Finding the share of Si replaced by Ge that gives Si (P6_3/mmc) the wanted lattice parameter c

For Si (P6_3/mmc), I'm looking for the share of Si replaced by Ge that gives a lattice parameter c of 6.4653 Å ± 0.0100 Å, using PBEsol in Quantum ESPRESSO. The settings we could run are 0, 25, 50, 75 and 100 %. Nothing in between was computed.

Starting at 50 % gives 6.4385 Å. Below target. To see which way to go, the next run is at 25 %, with 6.3788 Å. Wrong direction. Going to the other side, at 100 %, gives 6.5810 Å. Target is somewhere between 50 % and 100 %. Next run at 75 %: 6.5112 Å. Between 50 % and 75 % there is no other setting, and the target of 6.4653 Å sits between their results. Neither is within the tolerance. The nearer one is 50 %, giving 6.4385 Å. Drawing a straight line between the two gives about 59 % for the target.